I look for a Debye temperature of 530 K, within 10 K, among 13 crystals of space group Pm that contain nitrogen. Each candidate is calculated separately with PET-OMAD-S in UPET.

Known mean nearest-neighbour distances of the candidates, from earlier calculations:

| candidate | mean nearest-neighbour distance (Å) |
|---|---|
| Zr7HfC2N6 | 2.266 |
| Sc2ZnSnN4 | 2.049 |
| Hf2Si3GeN8 | 1.797 |
| AlIn5Sb4N2 | 2.382 |
| AlIn3N4 | 2.022 |
| Si2Ge3SnN8 | 1.801 |
| SiGe4SnN8 | 1.824 |
| SrCa3Br2N2 | 2.603 |
| Si3Ge2SnN8 | 1.788 |
| GaIn3As3N | 2.318 |
| Si4GeSnN8 | 1.771 |
| Si3GeSn2N8 | 1.791 |
| Sc4Ga3PN8 | 1.922 |

My choice follows earlier results for crystals of space group Pm that contain nitrogen, in which the Debye temperature is mostly lower where the mean nearest-neighbour distance is larger. I start with Sc4Ga3PN8. Its Debye temperature comes out at 483 K. That is below the target. Next is SiGe4SnN8, with a smaller mean nearest-neighbour distance of 1.824 Å. Result: 524 K. This crystal fits, which ends the search.